Locating a target minimum direct gap among crystals that contain aluminium

Here the task is to find, among 13 crystals that contain aluminium, a crystal with a minimum direct gap of 2.39 eV, within 0.20 eV. The minimum direct gap is calculated in FLEUR MaX-R8.1 with PBEsol, candidate by candidate. The structures entering these calculations are those obtained earlier by relaxation with PBE.

The following table gives the known mean atomic mass of every candidate.

| candidate | structure | mean atomic mass (u) |
|---|---|---|
| LaLuAl2O6 | R32 | 46.38 |
| AlGaInN3 | P3m1 | 42.26 |
| YAl4N5 | I4/m | 26.69 |
| YSc2Al2N5 | R3m | 30.28 |
| AlIn2As2P | I-4m2 | 72.91 |
| Al4SbAs2P | Pmm2 | 51.31 |
| YAl2N3 | P-3m1 | 30.82 |
| YScAl2N4 | Pm | 30.48 |
| Al2O3 | C2/m | 20.39 |
| ScAlN2 | C2/m | 24.99 |
| AlInCu2O4 | P2/m | 41.61 |
| Al3AsP2 | P3m1 | 36.30 |
| AlIn3N4 | Pm-3m | 53.43 |

Previous results for crystals that contain aluminium show mean atomic mass and minimum direct gap mostly moving in opposite directions, those with a higher mean atomic mass having a smaller minimum direct gap. This guides the selection. The calculation for the first candidate, AlIn2As2P, yields 0.36 eV. The value falls short of the target, so the search moves to a lower mean atomic mass, taking Al4SbAs2P (51.31 u). Its result is 0.74 eV. To raise the value, a crystal with a lower mean atomic mass is needed. Al3AsP2, with 36.30 u, gives 2.26 eV. This crystal is therefore the one sought, and the search ends.